# Search among crystals of four elements for a target Young's modulus

We look for a crystal among 9 crystals of four elements with a Young's modulus of 109.40 GPa, to within 4.00 GPa. Each run covers one candidate, with SevenNet-l3i5 in SevenNet.

For each candidate, the mean nearest-neighbour distance from earlier calculations is listed below.

```
candidate     structure  mean nearest-neighbour distance (Å)
Mg3Cd2Te3Se2         Cm                               2.6947
MnCoRu2Ge2         P3m1                               2.4870
Cs2HfI3Br3          R3m                               3.0375
TaNbAl2O8           I-4                               1.8352
Ni3PtSiGe3           Pm                               2.3700
ScGaBi2O6            R3                               2.0788
Al4CoNiRu2       I4/mmm                               2.5500
AlGa2In2As5         R3m                               2.5310
PdPtSiGe         Pmn2_1                               2.4823
```

In earlier results for crystals of four elements, the Young's modulus is mostly lower where the mean nearest-neighbour distance is larger. This is used to pick candidates.

The first candidate is TaNbAl2O8, with a Young's modulus of 138.45 GPa. Above target. The next candidate, Ni3PtSiGe3, has a larger mean nearest-neighbour distance of 2.3700 Å and gives 110.75 GPa. That matches the target of 109.40 GPa, so this crystal is the one sought. The search ends after two runs.